### How the pressure changes the lattice parameter a of CdSe (zinc blende)

The target is a lattice parameter a of 5.980 Å for CdSe (zinc blende). A deviation of up to 0.007 Å is acceptable. We change the pressure and calculate with PBEsol in Quantum ESPRESSO 7.5. Keep in mind that only a few settings are available. They are 0, 1, 2, 3 and 4 GPa.

At 0 GPa, the first calculation yields 6.082 Å. The current value is too high. Here the physics helps, since pressure usually shortens the lattice parameters. The next setting is therefore 1 GPa. It gives 6.045 Å. From the last two runs, a linear estimate gives about 2.8 GPa. The nearest available setting is 3 GPa. It yields 5.979 Å. This value lies within the tolerance. The search ends after three runs.